At what strain along [110] under uniaxial stress does the density of AgSbSe2 (P4/mmm) come to 6.87 g/cm³, within a tolerance of 0.01 g/cm³? This is settled by calculations at the r2SCAN level in GPAW. Calculations are, however, available only at -0.75, 0, +0.75 and +1.5 %, so the answer must be drawn from these settings alone.

The calculation at 0 % returns 6.84 g/cm³.

It is known that stretching a crystal usually lowers its density. As the result obtained so far is too low, the search moves accordingly to -0.75 %, where the value is 6.87 g/cm³. The result lies within the tolerance, so no further runs are needed.